Finding the strain along [001] under uniaxial stress at which SbO2 (C2/c) reaches a target volume per atom

This search varies the strain along [001] under uniaxial stress for SbO2 (C2/c) until its volume per atom comes within 0.008 Å³ of 12.613 Å³. Each run uses PBEsol+D3(BJ) in SIESTA. Runs are possible only at -0.8, 0, +0.8 and +1.6 %.

At 0 %, the first result is 12.511 Å³. With the value too low, the search turns to +1.6 %, because stretching a crystal usually gives it more volume. The run gives 12.617 Å³. This meets the target of 12.613 Å³ within the tolerance, and the search stops.